We want the share of Ge replaced by Si at which Ge2N2O (Cmc2_1) has a lattice parameter b of 5.8128 Å, with a tolerance of 0.0200 Å. Each run is a PBE calculation in CP2K 2026.2. The available settings are 0, 25, 50, 75 and 100 %. Values between them cannot be run.

The first setting tried is 25 %, which gives 5.7641 Å. The result is too low, and one point does not give a direction. A second run at 50 % gives 5.6878 Å. A linear estimate from the last two runs puts the target near 9 %. We use the closest available setting, 0 %. It gives 5.8540 Å. The search ends without a match. The target of 5.8128 Å lies between the results for the neighbouring settings 0 % and 25 %, but neither result is within the tolerance. The closer of the two is 0 %, with 5.8540 Å. A straight line between the two results reaches the target at about 11 %.

For reference, the runs described so far are given below in the order of calculation.

```
share replaced (%)   b (Å)
25                  5.7641
50                  5.6878
0                   5.8540
```